### Searching among crystals of space group Ima2 that contain antimony for a chosen lattice parameter a

Among 10 crystals of space group Ima2 that contain antimony, we look for one whose lattice parameter a is 8.953 Å, to within 0.030 Å. Each candidate is calculated separately with PBEsol, using VASP 6.6.1. For every candidate the mean atomic mass is known in advance, as listed below.

<table>
<tr><th>candidate</th><th>mean atomic mass (u)</th></tr>
<tr><td>Al2SbP</td><td>51.7</td></tr>
<tr><td>Al3GaSbAs3</td><td>62.1</td></tr>
<tr><td>GaInSb2</td><td>107.0</td></tr>
<tr><td>Al2SbAs</td><td>62.7</td></tr>
<tr><td>AlInSbAs</td><td>84.6</td></tr>
<tr><td>InAlSb2</td><td>96.3</td></tr>
<tr><td>GaAlSb2</td><td>85.1</td></tr>
<tr><td>Al3InSbAs3</td><td>67.8</td></tr>
<tr><td>Al3BSbAs3</td><td>54.8</td></tr>
<tr><td>GaInSbAs</td><td>95.3</td></tr>
</table>

For crystals of space group Ima2 that contain antimony, earlier results suggest a simple trend: the mean atomic mass and the lattice parameter a tend to rise together, so a higher mean atomic mass mostly means a larger lattice parameter a. We let this trend guide the search.

Our starting candidate is GaInSbAs. Its lattice parameter a turns out to be 8.604 Å. The result is below the target. We therefore choose a candidate with a higher mean atomic mass, namely GaInSb2 at 107.0 u, and obtain 8.941 Å. With this, the target of 8.953 Å is met, and the search among the crystals ends.